The aim here is to find the thickness of a film with (10-10) faces at which the ionisation energy of CdO (wurtzite) reaches 5.668 eV, to within 0.003 eV. This was done with calculations using PBEsol in the unnamed plane-wave code. Because the available runs cover just 6.3, 9.4, 12.6 and 15.7 Å, the question can only be answered to the resolution of these settings.

Starting at 9.4 Å gives a value of 5.705 eV.

The value is above the target, but with only one result the direction is unclear, so I tried 15.7 Å next, which gives 5.669 eV. This is within the tolerance, so the search ended here.